The question here is which of 10 crystals that contain tantalum has a formation energy of −0.6509 eV/atom, within 0.1000 eV/atom, where the formation energy is calculated with PBE in GPAW one candidate at a time. Below is the mean nearest-neighbour distance of every candidate as obtained in earlier calculations.

```
candidate           mean nearest-neighbour distance (Å)
TaWSi2Ge2 (P4/mmm)                                2.670
TaNbO5 (Pmc2_1)                                   1.858
TaMo5N6 (P-6m2)                                   2.187
Ta2Se3 (P2_1/m)                                   2.590
TaVW2 (P4/mmm)                                    2.747
Ba2Ta2O7 (Fd-3m)                                  2.134
TiTa2C3 (Immm)                                    2.205
CaTa2O6 (Fm-3m)                                   2.075
Ta3Si5Ge (Cm)                                     2.697
TaMnP (P4/nmm)                                    2.428
```

Earlier results for crystals that contain tantalum show that those with a larger mean nearest-neighbour distance mostly have a higher formation energy, and this guides which candidate to try next.

A first calculation for TaNbO5 gives a formation energy of −2.7035 eV/atom. Below target. The next choice is TaMnP, with a larger mean nearest-neighbour distance of 2.428 Å. Its result is −0.7184 eV/atom. With this result the search is complete, as this crystal is the one we set out to find.